**Adjusting the biaxial strain in the (100) plane to set the in-plane stress of CoNi2Cu6Pt3 (Pmm2)**

This search aims to find the biaxial strain in the (100) plane at which CoNi2Cu6Pt3 (Pmm2) attains an in-plane stress of -6.1 GPa, to within 0.6 GPa, using PET-OMat-S calculations in UPET. Runs were possible at -2.4, -1.2, +1.2 and +2.4 % and at no other settings, which limits the question to these points.

The search opens with a run at +1.2 %, which gives 3.3 GPa. The value so far was too high. Because more stretching needs more tensile stress, the next run used -1.2 %, which gave -3.4 GPa. The straight line through the two latest points crosses the target at about -2.2 %, and the nearest available setting, -2.4 %, yields -6.4 GPa. That is close enough to the target of -6.1 GPa, and the search is complete after three runs.

Taken together, the runs form the sequence shown in the table below, from first to last.

```
strain (%),in-plane stress (GPa)
1.2,3.3
-1.2,-3.4
-2.4,-6.4
```